**Finding the biaxial strain in the (001) plane that gives MnS (rock salt) the wanted strain normal to the plane**

Problem: at which biaxial strain in the (001) plane does the strain normal to the plane of MnS (rock salt) reach -1.19 %, to within 0.10 %? We answer this with PBE calculations in Quantum ESPRESSO 7.5. Keep in mind that calculations are available only at -2.4, -1.2, +1.2 and +2.4 %, so the answer has to be one of these settings.

A first run at -1.2 % gives 0.57 %. So far the result is too high. Recall that a crystal that is stretched in a plane usually gets thinner across it. Following that, we try +1.2 % next and obtain -0.61 %.

The linear estimate through the last two runs is about +2.4 %. At +2.4 %, the nearest setting available, the result is -1.16 %. The target is met within the tolerance, and the search is complete.